The question is which of 10 crystals of four elements has a minimum direct gap of 1.459 eV, within 0.100 eV. The minimum direct gap is calculated for one candidate at a time with PBE in VASP.

Earlier calculations already give the formation energy for every candidate. These values are collected in the following table.

```
candidate   structure  formation energy (eV/atom)
Al3Ga3As5N       Pmm2                       -0.29
BaZnNF         P4/nmm                       -1.48
CsRbSiF6        F-43m                       -3.15
La4TeS3O4          Cm                       -2.59
AlCo4CuSe8      F-43m                       -0.38
Y2ScAlO6           Cm                       -3.29
Sr2TiSnO6        C2/m                       -2.68
ZnPb2Se2S          Cm                       -0.52
Sc2PbB2O7         R32                       -2.63
LiMg6InO8      P4/mmm                       -2.43
```

Earlier results for crystals of four elements show that those with a higher formation energy mostly have a smaller minimum direct gap. This guides the choice of the next candidate. Starting with Sc2PbB2O7, the minimum direct gap is 4.258 eV. Above target. The next choice is BaZnNF, with a higher formation energy of -1.48 eV/atom, giving 1.554 eV. The search is complete after two runs, since this crystal is the one that was looked for.